### Finding the biaxial strain in the (0001) plane that gives WMoSe2S2 (P3m1) the wanted strain normal to the plane

In this exercise, the biaxial strain in the (0001) plane is varied until the strain normal to the plane of WMoSe2S2 (P3m1) lies within 0.050 % of 0.225 %. The strain normal to the plane is calculated with PET-OMat-S+D3(BJ) in UPET 0.3.1. For this exercise, the available settings are limited to -1, -0.5, +0.5 and +1 %.

A first calculation at -1 % yields 0.490 %. So far the result is too high, and it is known that a crystal that is stretched in a plane usually gets thinner across it. The search therefore continues with +0.5 % and obtains -0.242 %. A straight line through the last two runs reaches the target at about -0.46 %. The nearest available setting is -0.5 %, which gives 0.246 %. This result lies within the tolerance, and the search ends here.